Search log for Sc2Nb2CuAu (Cm): which biaxial strain in the (001) plane gives a volume per atom of 17.584 Å³, with a tolerance of 0.020 Å³? Each point is a PET-OMAD-S calculation in UPET 0.3.1. Of all possible settings, only -1.5, -0.75, 0, +0.75 and +1.5 % can be used in a run.

Starting point -0.75 % yields 17.675 Å³. Result too high at this point. It is known that stretching a crystal usually gives it more volume. Following that, -1.5 % was tried and gave 17.584 Å³. This meets the tolerance. Search finished.